Finding the biaxial strain in the (001) plane that gives Ge2Sb2Te3Se2 (Cm) a chosen density

The question now is at which biaxial strain in the (001) plane the density of Ge2Sb2Te3Se2 (Cm) reaches 6.237 g/cm³, to within 0.020 g/cm³. I answer it with PBEsol calculations in GPAW 26.7.0. For this question I work with the settings -2.4, -1.2, 0, +1.2 and +2.4 % only, because those are the ones at which a run can be done.

At 0 % I obtain 6.137 g/cm³. I have a value that is too low. Because stretching a crystal usually lowers its density, the next setting to try is -1.2 %, and it yields 6.248 g/cm³. This is close enough to the target of 6.237 g/cm³, and the search ends after two runs.